This search goes through 10 crystals of space group P-43m looking for a transverse speed of sound of 3.1 km/s within 0.1 km/s. The transverse speed of sound of each candidate comes from a separate PBEsol calculation in VASP.

We already have the mean atomic mass of all candidates. Here it is:

```
candidate,mean atomic mass (u)
Lu3YNi4Sb4,111.3
In4SbP3,84.2
GeC7,19.6
Cu4Br3Cl,66.2
GaIn3N4,58.8
Si7Sn,39.4
Ga4SbP3,61.7
Li4Mg4AsP3,24.4
Al4SbP3,40.3
Si4Ge3C,42.8
```

For crystals of space group P-43m, earlier calculations suggest that as mean atomic mass rises, transverse speed of sound tends to fall. The choice of the next candidate follows this trend.

1. Our first calculation is for In4SbP3, with a result of 2.3 km/s.
2. We need to go up, so we try Cu4Br3Cl, whose mean atomic mass of 66.2 u is lower. The calculation gives 1.5 km/s.
3. The rule of thumb did not hold for Cu4Br3Cl, whose result moved away from the target. So mean atomic mass alone does not decide it. We need to go up, so we try Si4Ge3C, whose mean atomic mass of 42.8 u is lower. The calculation gives 4.1 km/s.
4. Going by a straight line through the last two points, the target should sit at a mean atomic mass of about 51.8 u. The best match still available is GaIn3N4, with 58.8 u. Its result is 3.0 km/s.

This is the crystal we were looking for, and the search ends here.